**Candidates with a given electron affinity from films with (001) faces that contain fluorine**

This section looks for a crystal among 13 films with (001) faces that contain fluorine whose electron affinity is 3.724 eV, within 0.100 eV. Candidates are calculated one after another with PBEsol in Quantum ESPRESSO. Earlier calculations give the mean nearest-neighbour distance for every candidate, as listed here.

```
candidate,crystal structure,film,mean nearest-neighbour distance (Å)
CdPbF4(001),–,"8 Å, Cd at the surface",2.272
NaMgF3(001),Pnma,10.7 Å,2.025
NaF(001),rock salt,11.6 Å,2.317
SnPbF4(001),–,"8 Å, Sn at the surface",2.282
Li4NF(001),I4_1/a,7.4 Å,1.894
NaZnF3(001),Pnma,5.4 Å,2.030
FeF2(001),rutile,5.6 Å,1.922
CsReN2F2(001),C2/c,6.1 Å,1.979
CaF2(001),Pnma,3.5 Å,2.219
MnF2(001),rutile,5.0 Å,1.954
KF(001),rock salt,21.2 Å,2.636
Li2TiF6(001),P4_2/mnm,4.5 Å,1.877
K2MnF4(001),I4/mmm,19.7 Å,2.243
```

Among films with (001) faces that contain fluorine, a larger mean nearest-neighbour distance has mostly gone with a smaller electron affinity in earlier results, and the search uses this as a guide.

1. First in line is KF(001), with an electron affinity of 0.745 eV.
2. Too low. The search turns to NaZnF3(001), whose mean nearest-neighbour distance of 2.030 Å is smaller, and finds 3.245 eV.
3. Drawing a straight line through the last two points, the target lies near a mean nearest-neighbour distance of 1.914 Å. The closest candidate left is FeF2(001), at 1.922 Å, with a result of 4.345 eV.
4. A straight line through the last two results puts the target at a mean nearest-neighbour distance of about 1.983 Å. Of the remaining candidates, CsReN2F2(001) comes nearest (1.979 Å), and it gives 3.691 eV.

This is the crystal that was looked for, so the search ends here.